### Biaxial strain in the (001) plane needed to reach a target phonon-limited hole mobility at 300 K in the strained plane for Cd2TeS (P-4m2)

For Cd2TeS (P-4m2), runs with PBEsol in Quantum ESPRESSO search for the biaxial strain in the (001) plane that brings the phonon-limited hole mobility at 300 K in the strained plane to 153 cm²/(V s), within 2 cm²/(V s). Mobilities combine HSE06 bands (VASP) with GGA electron–phonon couplings (Quantum ESPRESSO). Sampling is restricted to -0.75, 0, +0.75 and +1.5 %, with nothing in between.

At 0 %, the first run gives 142 cm²/(V s). One point cannot show which way raises the value, so a second run is made at +1.5 %: 110 cm²/(V s). From the last two results, a straight line suggests roughly -0.52 %. The nearest choice is -0.75 %, which gives 154 cm²/(V s). The target of 153 cm²/(V s) is met within the tolerance, and the search is complete after three runs.